Among 11 single layers, we seek one whose effective electron mass is 0.16 mₑ within 0.03 mₑ, calculating candidates one by one with rev-vdW-DF2 in VASP. Previous calculations provide the band gap for all of the candidates. These values are given below.

```
candidate  band gap (eV)
GeO                2.192
Ga2TeSe            1.160
ZnSnS2             1.700
PtO2               1.652
ZnPtO2             0.674
GeI2               2.134
Mo2SeS3            1.668
WMoS4              1.769
BN                 4.293
TlGeF3             4.339
CdPTe3             0.712
```

The choice is guided by earlier results for single layers, in which the effective electron mass is mostly larger where the band gap is larger. First in line is TlGeF3, with a calculated effective electron mass of 0.92 mₑ. To lower the result, a candidate with a smaller band gap is needed, and GeI2 (2.134 eV) is calculated next, giving 0.23 mₑ. The two most recent results, taken as lying on a straight line, indicate a band gap of approximately 1.910 eV. WMoS4, with 1.769 eV, is closest to this and yields 0.43 mₑ. With WMoS4, the value has moved in the wrong direction, so factors other than the band gap must play a part. The search goes on. The next candidate, Ga2TeSe, has a smaller band gap, namely 1.160 eV, since the last result was too high. Its value is 0.15 mₑ. This crystal therefore meets the requirement, and the search is complete.